Using SevenNet-0+D3(BJ) in SevenNet, we calculate the substitution energy of 10 iodine-doped crystals that contain selenium one at a time until one reaches −0.6 eV, within 0.1 eV.

For each candidate, the table below lists the distance to the site's neighbours obtained in earlier calculations.

```
candidate,crystal structure,defect,mean distance to neighbours (Å)
HfSe2,CdI2 type,"I-doped, cell of 27 atoms",2.915
W2Se3S,P-6m2,"I-doped, cell of 36 atoms",2.757
Bi2Sb2Te3Se3,–,"I-doped, sheet, cell of 20 atoms",3.289
Sn2SeS3,Pmc2_1,"I-doped, cell of 24 atoms",2.999
Al2SeS,–,"I-doped, sheet, cell of 36 atoms",2.734
Sb4Te3Se3,P-1,"I-doped, cell of 30 atoms",3.130
WMoSeS3,P3m1,"I-doped, cell of 24 atoms",2.756
InSe,P6_3/mmc,"I-doped, cell of 32 atoms",2.961
GaInSe2,R3m,"I-doped, +2% biaxial strain in the (0001) plane, cell of 28 atoms",2.829
Zn3CdSe4,Pmm2,"I-doped, +1.2% biaxial strain in the (100) plane, cell of 32 atoms",2.780
```

Among iodine-doped crystals that contain selenium, a larger distance to the site's neighbours has mostly gone together with a lower substitution energy in earlier results, and the search makes use of this.

The first candidate is I-doped Zn3CdSe4, and its substitution energy comes out as −0.1 eV. Since the value is too high, we move to a crystal with a larger distance to the site's neighbours, namely I-doped InSe at 2.961 Å. Its result is −0.1 eV. This is too high, so a crystal with a larger distance to the site's neighbours is chosen next: I-doped Sb4Te3Se3, with a distance to the site's neighbours of 3.130 Å. It gives −0.6 eV. Since this result falls within the tolerance, this is the crystal that was sought, found after three runs.